Search among crystals with the rock-salt structure for a given lattice parameter a

Target lattice parameter a: 5.10 Å, within 0.09 Å. Candidates: 12 crystals with the rock-salt structure. Calculated one by one, revPBE+D4, VASP 6.6.1. Candidates and their mean atomic mass, known in advance:

```
candidate  mean atomic mass (u)
CdS                       72.23
KBr                       59.50
HgTe                     164.09
HfC                       95.25
BiTe                     168.29
InP                       72.90
CdSe                      95.69
MgS                       28.18
AlN                       20.49
CoO                       37.47
WGe                      128.24
CdO                       64.20
```

Earlier results on crystals with the rock-salt structure: mean atomic mass and lattice parameter a mostly rise together. A higher mean atomic mass usually means a larger lattice parameter a. This guides which candidate to try.

First calculation, BiTe: 6.40 Å. Over target, so lower mean atomic mass next. Candidate HfC, mean atomic mass 95.25 u. Result: 4.62 Å. Linear estimate for mean atomic mass: 114.95 u. WGe is closest among those left, with 128.24 u. Value 5.11 Å. This crystal is the one we wanted. Search done after three runs.